# Effective hole mass of crystals of space group P3m1: search for a target value

To identify a crystal with an effective hole mass of 0.925 mₑ (tolerance 0.030 mₑ) among 11 crystals of space group P3m1, candidates were calculated sequentially with r2SCAN in VASP 6.6.1. Values of band gap for each candidate, from earlier calculations, are listed below.

```
candidate    band gap (eV)
AlGaB2N4              4.14
Al5In3N8              0.76
Cd4Pb2Se3S3           1.60
BaTiO3                2.38
Cd4Hg2Se3S3           0.37
Al3Ga3Sb5As           0.37
AlIn3N4               0.60
AlGeP                 0.98
Si6Ge5Sn              0.34
GaIn5As3P3            0.37
Al2InAs3              1.37
```

Earlier results show that effective hole masses of crystals of space group P3m1 mostly rise with their band gaps. The choice of candidates follows this.

First run: BaTiO3, with an effective hole mass of 3.435 mₑ.

The result exceeds the target. The next candidate has a smaller band gap: Si6Ge5Sn (0.34 eV), which gives 0.173 mₑ.

The linear estimate is a band gap of about 0.81 eV. Among the candidates not yet calculated, Al5In3N8 is closest with 0.76 eV. It gives 0.714 mₑ.

A linear estimate from the last two results gives a band gap of roughly 0.92 eV. The closest remaining candidate is AlGeP (0.98 eV), with a result of 0.181 mₑ.

The result for AlGeP does not follow the trend in band gap. The search is continued with this in mind. Since the value is below the target, Cd4Pb2Se3S3 is chosen next for its larger band gap of 1.60 eV. It yields 0.910 mₑ.

This crystal is the one sought, and the search ends.